# A search of crystals of space group I-4m2 for a target volume per atom

We wish to identify which of 13 crystals of space group I-4m2 comes within 0.400 Å³ of a volume per atom of 23.744 Å³. Each candidate is calculated separately in VASP with SCAN.

The table below gives the mean atomic mass of each candidate, which is known in advance.

| candidate | mean atomic mass (u) |
|---|---|
| In5As2P3 | 81.69 |
| Ti4SeC | 47.07 |
| Al2InAs3 | 65.59 |
| Al2InSb3 | 89.01 |
| Si5Sn | 43.19 |
| Si4Ge5Sn | 59.42 |
| Al3Sb2As | 66.56 |
| Hg3SeS2 | 124.14 |
| AlIn2P3 | 58.26 |
| GaIn2P3 | 65.38 |
| Ti4CS | 39.26 |
| Al2GaAs3 | 58.08 |
| Al2InP3 | 43.62 |

It helps to know a trend seen in earlier results for crystals of space group I-4m2: a higher mean atomic mass usually comes with a larger volume per atom. We rely on this trend when picking candidates.

We begin with Al2InSb3. Its volume per atom comes out as 30.997 Å³. This is too high, so we next choose a crystal with a lower mean atomic mass: Ti4SeC, whose mean atomic mass is 47.07 u. It gives 16.498 Å³. If we draw a straight line through the last two results, we expect the target near a mean atomic mass of 68.03 u. The closest remaining crystal is Al3Sb2As (66.56 u), which yields 27.085 Å³. A straight line through the last two results places the target at a mean atomic mass of about 60.41 u. Of the remaining candidates, Si4Ge5Sn comes nearest, with 59.42 u, and it gives 22.644 Å³. This is too low, so we next choose a crystal with a higher mean atomic mass: GaIn2P3, whose mean atomic mass is 65.38 u. It gives 23.653 Å³. This crystal therefore meets the target of 23.744 Å³, and the search is complete. It took five runs.